# Reaching a target density in ZnO2 (Pa-3) by varying the biaxial strain in the (001) plane

The task is to find the biaxial strain in the (001) plane that brings the density of ZnO2 (Pa-3) to 5.361 g/cm³, within 0.020 g/cm³. Each run is a SevenNet-l3i5 calculation in SevenNet. Only the settings -4.5, -3, -1.5 and 0 % are open to us.

The starting point is 0 %. There the value is 5.314 g/cm³. At this point the value is too low. A known fact helps here: stretching a crystal usually lowers its density. It points the search toward -3 %. The value for -3 % is 5.463 g/cm³. The last two runs define a straight line. That line hits the target at roughly -0.9 %. The run at -1.5 %, the nearest setting, gives 5.389 g/cm³. -1.5 % and 0 % are neighbouring settings. The target of 5.361 g/cm³ lies between their results. Neither result is within the tolerance. The closest run is -1.5 %, at 5.389 g/cm³. A straight line between the two results reaches the target at about -0.9 %.

The runs above are summarized in the table below. They appear in the order in which they were made.

<table>
<tr><th>strain (%)</th><th>density (g/cm³)</th></tr>
<tr><td>0</td><td>5.314</td></tr>
<tr><td>-3</td><td>5.463</td></tr>
<tr><td>-1.5</td><td>5.389</td></tr>
</table>